The volume per atom of BaSrBi (I4/mmm) as a function of biaxial strain in the (001) plane

Calculations with PBEsol in VASP are used to find the biaxial strain in the (001) plane at which the volume per atom of BaSrBi (I4/mmm) comes to 41.1 Å³, to within 0.1 Å³. Calculations are available only at -2, -1, 0, +1 and +2 %.

A first calculation at 0 % yields 39.9 Å³.

Stretching a crystal usually gives it more volume, as is known. As the value so far is too low, the search continues with +1 %, which produces 40.5 Å³.

A straight line through the two most recent results suggests the target near +2.0 %. The closest available setting is at +2 %, and there the value is 41.1 Å³.

With 41.1 Å³ at +2 %, the target is met. In total, three runs were needed.